Tuning the density of SiGeSn2O8 (Pmmm) by biaxial strain in the (001) plane

The goal is a density of 6.19 g/cm³ for SiGeSn2O8 (Pmmm), within 0.01 g/cm³. We vary the biaxial strain in the (001) plane and calculate with rigid-ion Morse in LAMMPS. Calculations are available only at -1, 0, +1 and +2 %.

At -1 %, the result is 6.28 g/cm³. Because stretching a crystal usually lowers its density, a result that is too high points to +1 %. That setting gives 6.10 g/cm³. A straight line through the last two runs reaches the target at about 0.0 %. The nearest available setting is 0 %. It gives 6.19 g/cm³. The result lies within the tolerance. The search ends after three runs.

The runs are summarized below in the order performed.

| strain (%) | density (g/cm³) |
|---|---|
| -1 | 6.28 |
| 1 | 6.10 |
| 0 | 6.19 |